This entry documents a search for the share of O replaced by Si at which Ta2O5 (Pmmn) attains a lattice parameter a of 3.8187 Å (tolerance 0.0030 Å), using r2SCAN in the unnamed plane-wave code. Results exist for the settings 0, 2.5, 5 and 10 % only. Intermediate settings were not computed.

A first calculation at 0 % gives 3.8363 Å. The search began at the end of the range of settings. That result exceeded the target, which leaves settings in only one direction. Accordingly, 5 % followed, with a result of 3.8040 Å.

A linear estimate from the last two results places the target near 2.7 %. The closest setting, 2.5 %, gives 3.8206 Å. This is within the tolerance, and the search ends here.